Question: which of the 11 crystals of three elements reaches a refractive index of 1.93, within 0.05? It is answered by calculating one candidate at a time with PBE in VASP 6.6.1.

Earlier calculations give the following values of minimum direct gap for the candidates.

| candidate | structure | minimum direct gap (eV) |
|---|---|---|
| LiScF4 | R-3m | 5.89 |
| YAl2N3 | P-3m1 | 1.47 |
| YTaO4 | P2_1/c | 3.85 |
| Na4BrCl3 | Pm-3m | 4.73 |
| MgGeN2 | Pna2_1 | 2.64 |
| Al4As3P | P-43m | 1.38 |
| Li7AgO4 | P-43m | 2.53 |
| PbSb2O6 | P-31m | 2.35 |
| LiAgCl2 | P4/mmm | 3.51 |
| ScAl3N4 | Pm-3m | 2.09 |
| K2NiF6 | Fm-3m | 1.68 |

Among crystals of three elements, a larger minimum direct gap has mostly gone with a lower refractive index in earlier results, so the search uses this as a guide.

Starting with PbSb2O6, the result is 2.11. The result lies above the target, so Li7AgO4, whose minimum direct gap is larger at 2.53 eV, is tried. It gives 1.90. Here the crystal meets the target of 1.93, and no further candidates need checking.